We look for a crystal with a band gap of 2.713 eV, give or take 0.100 eV, among 8 crystals that contain scandium. Each candidate is calculated in turn with PBE in GPAW 26.7.0. Before these calculations, the structures were relaxed with a different method, PBEsol. Each candidate's mean atomic mass is already available and is shown in the table.

| candidate | structure | mean atomic mass (u) |
|---|---|---|
| ScNbGe4 | F222 | 71.4 |
| Sc2GaIn3Cu6O12 | P-31m | 44.9 |
| Sc5AlN6 | P-6m2 | 28.0 |
| ScTaInC | P-3m1 | 88.2 |
| ScAlO3 | I4/mcm | 24.0 |
| ScBiO3 | R3m | 60.4 |
| ScAl2P3 | P-6m2 | 32.0 |
| ScAl2Sb3 | P-6m2 | 77.4 |

In crystals that contain scandium, as earlier results show, the band gap mostly decreases as the mean atomic mass becomes higher. This served as our guide in the search. The search begins with ScAl2Sb3. Its band gap is 0.000 eV. To bring the value up, we take ScAlO3, which has a lower mean atomic mass (24.0 u). This gives 2.759 eV. This crystal is the one the search was after. Finding it took two runs in total.